The task is to find the share of Hf replaced by Zr at which Hf4Nb2C3N3 (Pm) has a volume per atom of 12.05 Å³, to within 0.02 Å³, using calculations with PBE in CP2K. The set of possible settings is fixed: runs can be made at 0, 25, 50, 75 and 100 %, but not at any other value.

We begin with a run at 0 %, which gives 11.75 Å³. Run one took an extreme setting and fell short. Settings on one side are all that is left. Trying 50 % gives 11.96 Å³.

A straight line through the last two runs reaches the target at about 71 %. The nearest available setting is 75 %, and it gives 12.05 Å³. Since the value now falls within the tolerance, no further runs are needed, and the search finishes after three runs.